### Which value of the share of K replaced by Rb brings KBi2 (I4_1/amd) to the wanted volume per atom

My goal was a volume per atom of 35.89 Å³ for KBi2 (I4_1/amd), within 0.04 Å³, by adjusting the share of K replaced by Rb. I did the calculations in Quantum ESPRESSO at the PBEsol level. The settings available to me are 0, 25, 50, 75 and 100 %, and nothing in between.

I began with 25 %, which gave 35.25 Å³. The result fell short of the target. I needed a second point to find the direction, so I tried 50 %. That gave 35.49 Å³. The last two runs, joined by a straight line, point to about 92 %. I went with 100 %, the closest I could do, which gave 35.97 Å³. Since the runs at 50 % and 100 % bracket the target, I went to 75 % in between and got 35.75 Å³. I could not find a setting within the tolerance. The target, 35.89 Å³, lies between what I got for 75 % and for 100 %, which are next to each other in the list. 100 % is closer, with 35.97 Å³, and linear interpolation suggests the target would be reached near 91 %.